Which of the crystals that contain cadmium has the wanted minimum direct gap

Which of 12 crystals that contain cadmium has a minimum direct gap of 0.588 eV, within 0.070 eV? Candidates are calculated one by one with LDA in VASP. The mean atomic mass is already known for every candidate:

```
candidate     structure  mean atomic mass (u)
MgZn2CdO4            Pm                 41.43
Zn4CdGeO6            R3                 45.21
MgZnCd2Te4         Amm2                103.11
V2CdHgO7             C2                 47.90
Zn4CdS5           I-4m2                 53.42
Lu2CdS4          spinel                 84.37
ZnCd3Te2Se2        P3m1                101.97
Cd4Te3Se          P-43m                113.93
Cd3SeS2           I-4m2                 80.05
CaCdO2           P4/mmm                 46.12
ZrTiCd2S2O4        I4mm                 49.20
MgZnCdHg3Te6         P1                130.79
```

In earlier results on crystals that contain cadmium, mean atomic masses and minimum direct gaps mostly move in opposite directions: a higher mean atomic mass, a smaller minimum direct gap. That guides the choice.

V2CdHgO7 comes first, with a minimum direct gap of 2.180 eV.

To bring the value down, the next candidate has a higher mean atomic mass: Cd4Te3Se (113.93 u). It returns 0.471 eV.

Joining the last two results by a straight line points to a mean atomic mass of roughly 109.41 u. MgZnCd2Te4 lies nearest with 103.11 u and yields 0.963 eV.

In total, three runs were made. Following the rule that guided the search, the results point to a mean atomic mass between 103.11 u and 113.93 u. No untried candidate has a mean atomic mass there. The closest one was Cd4Te3Se, at 0.471 eV. This ends the search without a match.